Band gap across crystals that contain aluminium: locating a wanted value

Among 14 crystals that contain aluminium, we want one with a band gap of 3.171 eV, give or take 0.100 eV. The calculations use AM05 in VASP 6.6.1 and treat one candidate per run. The crystal structures were relaxed beforehand with PBE, a different method from the one used for these values. The table below lists the mean atomic mass of each candidate, which is already known.

| candidate | mean atomic mass (u) |
|---|---|
| NbAlRu2 (P4/mmm) | 80.5 |
| ScAlN2 (P3m1) | 25.0 |
| Zr3TiAl3Ga (Pm) | 59.0 |
| AlCuS2 (Pmn2_1) | 38.7 |
| La3Ti3Al2C2 (P4mm) | 63.8 |
| AlGa4Sb3AsP (P1) | 77.7 |
| AlGa3O6 (R3) | 33.2 |
| AlInCo2Cu2 (P-6m2) | 64.5 |
| AlGa2As3 (Cm) | 65.2 |
| Al2Ga3InN6 (Cm) | 38.5 |
| AlIn3Sb2As2 (Cm) | 95.6 |
| TiAl2Pt (Heusler) | 74.2 |
| Li2AlGaO4 (C222_1) | 21.8 |
| YScAl2N4 (P3m1) | 30.5 |

In earlier results for crystals that contain aluminium, the band gap has mostly been smaller where the mean atomic mass is higher, so the mean atomic mass serves as a guide for picking candidates.

1. For the first candidate, Li2AlGaO4, the calculation gives 3.856 eV.
2. Since the value is too high, we pick AlGa3O6, whose mean atomic mass is higher at 33.2 u. The calculation gives 3.024 eV.
3. The linear estimate from the last two results is a mean atomic mass of about 31.2 u. We take YScAl2N4, the nearest candidate left with 30.5 u, and obtain 2.124 eV.
4. With YScAl2N4, the value moved away from the target instead of toward it. The mean atomic mass alone does not decide the outcome, and we continue. Since the value is too low, we pick ScAlN2, whose mean atomic mass is lower at 25.0 u. The calculation gives 3.168 eV.

Since this matches 3.171 eV within the tolerance, the search ends with this crystal.